Using MACE-MPA-0 in MACE, we calculate the volume per atom of GeBi2Te2S2 (I-4m2) at several values of the pressure until it reaches 28.1 Å³, within 0.2 Å³. Here the available settings are 0, 2, 4, 6 and 8 GPa, and results exist for no others.

At 0 GPa, the first run gives a value of 30.1 Å³.

The result up to now is too high. It is known that pressure lowers the volume per atom, so the setting should be changed in that sense, and we therefore try 4 GPa, obtaining 28.1 Å³. This is within the tolerance, so the search ends here after two runs.